The pressure required for a chosen minimum direct gap in Si5Ge (Pmma)

Our task is to locate the pressure that brings the minimum direct gap of Si5Ge (Pmma) to 0.598 eV, within 0.006 eV, by means of PBEsol calculations in FLEUR. It should be mentioned that the crystal structures had been relaxed with PBE before these values were calculated. Calculations are available only at the following settings: 0, 1.5, 3 and 4.5 GPa.

The calculation at 0 GPa, our starting point, gives 0.615 eV. The first run was made at the extreme setting, and the value obtained is too high. Only settings on one side remain, so 1.5 GPa is taken next. It gives 0.586 eV. The search ends without a suitable setting. The results for 0 GPa and 1.5 GPa, which are adjacent settings, lie on either side of 0.598 eV, yet neither is within the tolerance. Of the two, 1.5 GPa comes closest, giving 0.586 eV. Interpolating linearly between them, one would reach the target at about 0.9 GPa.